The question addressed here is which biaxial strain in the (0001) plane yields a density of 9.93 g/cm³ for WSe2 (P6_3/mmc), within 0.02 g/cm³. It is answered by PET-OMAD-S+D3(BJ) calculations in UPET 0.3.1. Runs are possible at -1.6, -0.8, 0, +0.8 and +1.6 % only, and no other settings were considered.

The search is started at 0 %, which yields 10.05 g/cm³.

It is known that stretching a crystal usually lowers its density. With the value so far too high, +0.8 % was therefore calculated next, giving 9.93 g/cm³.

Since the deviation from 9.93 g/cm³ is within the tolerance, this setting was accepted and the search was terminated after two runs.